This section searches 11 crystals of space group Cm for one whose density equals 3.77 g/cm³, allowing a deviation of 0.10 g/cm³. Each candidate is calculated separately in VASP with PBEsol. The mean atomic mass of each candidate is already known and is listed in the following table.

| candidate | mean atomic mass (u) |
|---|---|
| Zn2SO | 45 |
| ZrHfGe2O8 | 45 |
| Mn2PCl | 44 |
| AlGa9In2N12 | 44 |
| HfAlGaMoO8 | 42 |
| Mg3CuO4 | 25 |
| AlGa2InBi3As | 123 |
| ZrTiO4 | 34 |
| ZnCd3HgSe5 | 100 |
| Al3InBi3As | 112 |
| CdHg3Pb2Te4Se2 | 150 |

For crystals of space group Cm, previous results suggest that the mean atomic mass and the density tend to rise together: those with a higher mean atomic mass mostly have a higher density. This serves as a guide in the present search.

Starting with AlGa9In2N12, the calculated density is 6.11 g/cm³. The result is above the target, which points to a crystal with a lower mean atomic mass. For Mg3CuO4, with a mean atomic mass of 25 u, the value obtained is 3.80 g/cm³. The deviation from the target lies within the tolerance. This crystal is accordingly the one sought, found after two runs.